We have 10 films with (10-10) faces and want one whose electron affinity is 3.7 eV, give or take 0.1 eV. We calculate the electron affinity for one candidate after another with HSEsol in VASP. Before these calculations, we relax the crystal structures with a different method, PBEsol.

From earlier calculations we already have the band gap of each candidate, and we put them in a table.

| candidate | crystal structure | film | band gap (eV) |
|---|---|---|---|
| In3Sb2As(10-10) | – | 12 Å, As at the surface | 1.071 |
| Al6SeC3S2(10-10) | P31m | 15.5 Å | 2.247 |
| ZnO(10-10) | wurtzite | 11.2 Å | 2.420 |
| Si(10-10) | P6_3/mmc | 13.3 Å, H-capped | 1.294 |
| In3BiSb2(10-10) | – | 12 Å, Bi at the surface | 0.925 |
| ScAl2Ga3N6(10-10) | P31m | 14.5 Å | 3.582 |
| GaSb(10-10) | wurtzite | 14.9 Å | 0.937 |
| InN(10-10) | wurtzite | 12.3 Å | 0.884 |
| ZnSe(10-10) | wurtzite | 13.8 Å | 2.677 |
| C(10-10) | P6_3/mmc | 6.5 Å, H-capped | 3.111 |

Here the band gap helps us. For films with (10-10) faces, earlier results show that a larger band gap mostly means a smaller electron affinity, so we pick candidates accordingly. We start with GaSb(10-10), and its electron affinity comes out at 3.9 eV. That is too high, so we pick a crystal with a larger band gap: In3Sb2As(10-10), at 1.071 eV, which gives 4.1 eV. With In3Sb2As(10-10), we move further from the target instead of closer. So band gap doesn't decide everything, and we go on. Since we're above the target, we try Al6SeC3S2(10-10), with its larger band gap of 2.247 eV. It gives 3.0 eV. If we draw a straight line through the last two points, the target sits near a band gap of 1.499 eV. The closest remaining candidate is Si(10-10), at 1.294 eV, and it gives 3.6 eV. This crystal fits 3.7 eV, and the search ends here after four runs.